# A search by net spin moment per atom among crystals of space group Pmmm

Search among 11 crystals of space group Pmmm for a net spin moment per atom of 0.44 μB, within 0.06 μB. Each net spin moment per atom is calculated separately, with r2SCAN in the unnamed plane-wave code.

We start from known values. Earlier calculations give the following mean nearest-neighbour distance for the candidates:

```
candidate,mean nearest-neighbour distance (Å)
MnGaNiRh,2.5570
Fe2Co3Ni2Pd,2.4725
Mn2AuPd,2.7541
Hf3VN4,2.2216
MnAlNiRh,2.5388
Mn2PdPt,2.7096
Fe2Co3Ni2Pt,2.4865
Fe3Ni8Pt,2.4890
MnInNiRh,2.6761
Fe3CoNi8,2.4706
Co2Cu2AgAuSn2,2.6526
```

Earlier data on crystals of space group Pmmm help here. Those with a larger mean nearest-neighbour distance tend to have a smaller net spin moment per atom. So the mean nearest-neighbour distance points to the next candidate.

First candidate: Mn2PdPt, giving 0.00 μB. Too low. Next comes a crystal with a smaller mean nearest-neighbour distance, Co2Cu2AgAuSn2 (2.6526 Å). Result: 0.42 μB. The result is within the tolerance. The search ends with this crystal.